Control of band gap in K2Te (antifluorite) by pressure

At which pressure does the band gap of K2Te (antifluorite) come to 2.838 eV, within 0.020 eV? Calculations with r2SCAN, performed in VASP 6.6.1, are used to answer this. Calculations are available only at the following settings: 0, 1, 2 and 4 GPa.

At 4 GPa, the initial run gives 3.018 eV. The first run used the setting at one end of the available range, and its result was too high. Only settings on one side therefore remain, and the next run uses 1 GPa. It gives 2.731 eV. Using a linear estimate from the last two runs, the target lies at about 2.1 GPa. The nearest available setting, 2 GPa, gives 2.845 eV. The result is close enough to the target, and the search stops after three runs.